## Tuning the mean nearest-neighbour distance of Ni3PdSi2 (P-3m1) through the pressure

At which pressure does the mean nearest-neighbour distance of Ni3PdSi2 (P-3m1) reach 2.386 Å, within 0.001 Å? We answer this with PBE calculations in GPAW. Runs are only possible at the following settings: 0, 1.5, 3, 4.5 and 6 GPa.

At 0 GPa, the starting point, the result is 2.392 Å. So far the value is too high. Since pressure usually brings the atoms closer together, the next run moves to the side that this points to, with 3 GPa, and gives 2.381 Å. From a linear estimate based on the last two runs, the target lies at about 1.6 GPa. Running at 1.5 GPa, the nearest available setting, yields 2.386 Å. The result falls within the tolerance, which completes the search in three runs.